Search among crystals that contain nitrogen for a given maximum zone-centre phonon frequency without LO shift

Using PET-OMat-S in UPET, the maximum zone-centre phonon frequency without LO shift is calculated for candidates from 12 crystals that contain nitrogen in turn until one lies within 8 cm⁻¹ of 580 cm⁻¹. For each candidate, the mean nearest-neighbour distance from earlier calculations is given below.

```
candidate  structure  mean nearest-neighbour distance (Å)
Sc2AlN3         Immm                               2.1396
ZnCdIN           R3m                               2.4753
Na2TaNbN4       C2/m                               2.2198
Ga4SbAs2N         Pm                               2.2660
YScAlN3         Imm2                               2.1668
ZrRu2N3        P-3m1                               2.1400
ZrW5N6         P-31m                               2.2035
CaHfN2      I4_1/amd                               2.2254
GeSn5N8         R-3m                               2.1034
Sc2AlGaN4       C2/m                               2.1380
Ta4CN           P312                               2.1741
YScAl2N4         R3m                               2.1793
```

The candidates are crystals that contain nitrogen. For such crystals that contain nitrogen, earlier results link a larger mean nearest-neighbour distance with a lower maximum zone-centre phonon frequency without LO shift in most cases. The choice relies on this link.

For the first candidate, Sc2AlGaN4, the maximum zone-centre phonon frequency without LO shift comes out as 641 cm⁻¹.

Above target. Next is YScAl2N4, chosen for its larger mean nearest-neighbour distance (2.1793 Å), with the result 685 cm⁻¹.

The result for YScAl2N4 moved away from the target, against the rule of thumb, so mean nearest-neighbour distance alone does not decide the outcome. The search continues. Since the value is above the target, a crystal with a larger mean nearest-neighbour distance is chosen next. This is Ga4SbAs2N (2.2660 Å), which gives 496 cm⁻¹.

Fitting a straight line to the last two points gives a target mean nearest-neighbour distance near 2.2275 Å. CaHfN2, with 2.2254 Å, is the nearest candidate left and gives 533 cm⁻¹.

The result is too low, so the next candidate has a smaller mean nearest-neighbour distance: ZrW5N6, at 2.2035 Å. It gives 582 cm⁻¹.

The result matches the target of 580 cm⁻¹ within the tolerance, so this crystal is the one sought.